Among 11 crystals of space group P3m1 that contain oxygen, the aim was a bulk modulus of 105.6 GPa to within 2.0 GPa. Each candidate was calculated in turn with PET-OMat-S in UPET.

From earlier calculations, the candidates had the following values of mean nearest-neighbour distance:

| candidate | mean nearest-neighbour distance (Å) |
|---|---|
| ZnCoO2 | 2.001 |
| Zn3Cd2CuO6 | 2.029 |
| WMoTeO9 | 1.907 |
| Mg2CdCo3O6 | 2.159 |
| Zn5CuO6 | 1.992 |
| CdCuO2 | 2.054 |
| MgCdCo2O4 | 2.023 |
| Zn2CdHgO4 | 2.055 |
| MgCu3O4 | 1.960 |
| Mg2ZnCdO4 | 2.015 |
| CdCo3O4 | 2.006 |

For crystals of space group P3m1 that contain oxygen, a larger mean nearest-neighbour distance had mostly come with a lower bulk modulus in earlier results, so the search followed that trend. The bulk modulus of WMoTeO9, the first candidate, was 196.8 GPa. Since the result was too high, we chose Zn2CdHgO4, with a larger mean nearest-neighbour distance of 2.055 Å. It gave 98.0 GPa. A linear estimate from the last two results gave a mean nearest-neighbour distance of about 2.044 Å. The closest remaining candidate was CdCuO2 (2.054 Å), which gave 100.3 GPa. The value fell short of the target, so we moved to a smaller mean nearest-neighbour distance and took Zn3Cd2CuO6 (2.029 Å), which gave 110.3 GPa. The results from four runs and the search rule narrowed the mean nearest-neighbour distance of the wanted crystal to between 2.029 Å and 2.054 Å. No untried candidate fell inside those bounds, so the search ended without a find. The closest value obtained was 110.3 GPa, for Zn3Cd2CuO6.